Here is a search problem. For MgO (rock salt), at which shear strain between [001] and [110] does the band gap come to 4.611 eV within 0.009 eV? The runs use PBEsol in FLEUR. Keep in mind that results can be obtained for 0, +1.5, +3 and +4.5 % only, so those are the settings we can check.

We start at +3 %. The result is 4.485 eV. The value is below the target, but a single run does not show the direction. A second run at +4.5 % gives 4.418 eV.

A straight line through the last two runs reaches the target at about +0.2 %. The nearest available setting is 0 %, and it gives 4.606 eV. The result falls within the tolerance, so the search is finished after three runs.